Search over pressure for a chosen mean nearest-neighbour distance of ScCu2 (I4/mmm)

Calculations with PBEsol in Quantum ESPRESSO 7.5 were used to find at which pressure the mean nearest-neighbour distance of ScCu2 (I4/mmm) came to 2.58 Å, within 0.01 Å. Calculations could be carried out only at 0, 2.5, 5 and 10 GPa.

The first run, at 5 GPa, gave 2.60 Å. The value so far was too high. Since pressure usually brings the atoms closer together, the next run used 10 GPa, which gave 2.57 Å. This lay within the tolerance, and no further settings were tried.